For BaTiO3 (Amm2), the in-plane stress is to be brought to -5.306 GPa, within 0.400 GPa, by choice of biaxial strain in the (100) plane. Each run is a calculation with r2SCAN in VASP 6.6.1. Only the following settings are available for calculation: -2.4, -1.2, +1.2 and +2.4 %.

Starting at +1.2 % gives 1.797 GPa. The value so far is too high. Since more stretching needs more tensile stress, the next run uses -2.4 %. It gives -5.043 GPa. This meets the target -5.306 GPa within the tolerance. The search ends, having taken two runs.